### Progress report: biaxial strain in the (0001) plane and the maximum atomic spin moment of GaFe3Bi (R-3m)

For GaFe3Bi (R-3m), I want to know at which biaxial strain in the (0001) plane the maximum atomic spin moment equals 2.15 μB to within 0.01 μB. I run VASP with PBE at a series of settings to find out. My runs are restricted to -1.6, -0.8, 0, +0.8 and +1.6 %.

My first calculation was at 0 %. The result is 2.21 μB.

The value is above the target, and with a single point I cannot tell which way to move. I tried -1.6 % next and got 2.15 μB.

This result lies within the tolerance, and I ended the search at this point.